**A search over the strain along [110] under uniaxial stress for a target minimum direct gap of LaYAl2O6 (I-42m)**

Calculations with AM05 in VASP are used to find a strain along [110] under uniaxial stress for LaYAl2O6 (I-42m). At that setting, the minimum direct gap should equal 3.69 eV within 0.01 eV. The structures used here come from an earlier relaxation with PBEsol. Calculations are available only at the following settings: -1.2, 0, +1.2 and +2.4 %.

The first setting is +1.2 %. It gives 3.67 eV. The value is below the target. The direction to move is not yet known, so we try -1.2 %. The result is 3.59 eV.

The result moved further from the target. The next setting, +2.4 %, lies on the other side. There the value is 3.69 eV. This is within the tolerance. No further run is needed.